Using PET-OMat-S in UPET 0.3.1, we look for the biaxial strain in the (10-10) plane at which BN (wurtzite) reaches a basal-plane lattice thermal conductivity at 300 K of 805.9 W/(m K), allowing 10.0 W/(m K) either way. Only a fixed set of settings is available for runs, namely -2, -1, 0, +1 and +2 %.

We start at 0 % and get 650.3 W/(m K).

The value is too low, but one run does not show the direction. We try -2 % next and get 812.8 W/(m K).

The target of 805.9 W/(m K) is met within the tolerance, and the search ends here.

Interpolated between the runs, exactly 805.9 W/(m K) falls at about -1.92 %.